# Screening of films that contain gallium for a target ionisation energy

From 14 films that contain gallium, a crystal with an ionisation energy of 6.729 eV, within 0.080 eV, was sought. Each candidate was calculated individually with PBEsol in SIESTA. Before the properties were calculated, each structure had been relaxed at the PBE level.

The band gap of each candidate, known from earlier calculations, is listed below.

```
candidate,crystal structure,film,band gap (eV)
Al2Ga2SiO8(001),C2/m,15.0 Å,1.551
MgScGaO4(11-20),R3m,5.0 Å,3.030
GaInAs2(100),C2,8.4 Å,1.033
NbGaC2(10-10),P6_3mc,5.9 Å,0.324
GaAs(110),zinc blende,4.1 Å,1.610
GaN(110),zinc blende,8.0 Å,1.436
Ga3AlN4(11-20),P3m1,8.0 Å,1.828
GaInAsP(11-20),R3m,4.1 Å,1.796
Al2Ga3InN6(100),–,"10 Å, In at the surface",1.480
Ga4InSb5(11-20),R3m,6.7 Å,0.226
Ga2O3(100),C2/m,18.2 Å,1.821
GaInN2(110),I-42d,6.8 Å,0.850
GaP(110),zinc blende,3.9 Å,1.879
Ga2In3AsP4(11-20),R3m,4.1 Å,1.826
```

Earlier results for films that contain gallium showed that those with a larger band gap mostly had a higher ionisation energy. This guided the choice of candidates.

Starting with Ga2O3(100), we obtained 7.071 eV. The result was too high, so a crystal with a smaller band gap was chosen next: Al2Ga2SiO8(001), with a band gap of 1.551 eV. It gave 6.678 eV. With this result, the crystal that was looked for had been found.